## Si3Ge3N8 (P-6): minimum direct gap as controlled by strain along [11-20] under uniaxial stress

Target: a minimum direct gap of 3.196 eV ± 0.004 eV for Si3Ge3N8 (P-6). The setting varied is strain along [11-20] under uniaxial stress, and each run is a PBEsol calculation in Quantum ESPRESSO. The available settings are limited to -3, -2, -1 and 0 %.

Run 1 is at −1 % and gives 3.239 eV.

Too high so far. To establish the direction, a second point is taken at −2 %, which yields 3.268 eV.

Drawing a straight line through the last two results puts the target near +0.5 %. At 0 %, the nearest setting available, the value is 3.197 eV.

As this is close enough to the target of 3.196 eV, no further runs were needed.